**Finding a crystal with the right mean nearest-neighbour distance among crystals that contain boron**

We have 13 crystals that contain boron and want the one whose mean nearest-neighbour distance is 2.277 Å, within 0.030 Å. Each candidate gets its own PBEsol calculation in VASP 6.6.1, one after another. To guide the choice, this is the mean atomic mass of every candidate, already known:

```
candidate   structure  mean atomic mass (u)
Al5BSb6          P3m1                 73.02
YGa3B3            R3m                 47.21
Sc2Al3B3N8         Pm                 19.71
Fe2CoPdB4          Pm                 40.04
HfTi3B8        P6/mmm                 34.05
Pt4B3            C2/c                116.11
YGaBN3             Cm                 35.24
Ga3InB2As6       P3m1                 66.26
In4B2Sb3P3       P3m1                 78.26
LaSiB12        P4/mmm                 21.19
VBO3             R-3c                 21.95
Ti6Ga2B         P-62m                 48.61
NdBC             I4mm                 55.69
```

Earlier results for crystals that contain boron show that a higher mean atomic mass mostly goes with a larger mean nearest-neighbour distance, and we use that to pick the next candidate. We start with YGa3B3, and its mean nearest-neighbour distance comes out as 1.957 Å. We're below the target, so we pick Al5BSb6, whose mean atomic mass of 73.02 u is higher. That gives 2.569 Å. A straight line through the last two results puts the target at a mean atomic mass of about 60.71 u. Among the candidates left, NdBC comes nearest with 55.69 u, and it gives 1.761 Å. Drawing a straight line through the last two points, the target should sit near a mean atomic mass of 66.76 u. The closest remaining candidate is Ga3InB2As6, at 66.26 u, which gives 2.283 Å. So this is the crystal we were looking for.